**The mean nearest-neighbour distance of crystals of two elements and the search for a match**

We want a crystal with a mean nearest-neighbour distance of 2.803 Å, to within 0.010 Å, from a list of 10 crystals of two elements. The calculations, with EAM in LAMMPS, go one candidate at a time.

To guide the choice, the table below gives the mean atomic mass of each candidate, which is known in advance.

```
candidate    structure  mean atomic mass (u)
TiW               R-3m                 115.9
FeCo              P2/c                  57.4
TaW2              Fmmm                 182.9
Au2Pt             Cmcm                 196.3
Cu2Au      cubic Laves                 108.0
AgAu2            P-3m1                 167.3
AgW2         CdI2 type                 158.5
ZrCu            P4/nmm                  77.4
PdPt5            P-6m2                 180.3
CoCu5             C2/m                  62.8
```

Among crystals of two elements, a higher mean atomic mass has mostly gone together with a larger mean nearest-neighbour distance in earlier results, and the search makes use of this. Starting with TaW2, we find a mean nearest-neighbour distance of 2.746 Å. Since the value falls short, the search moves to Au2Pt, whose mean atomic mass of 196.3 u is higher. It gives 2.804 Å. This is close enough to the target of 2.803 Å, so this crystal is the one the search was looking for, found after two runs.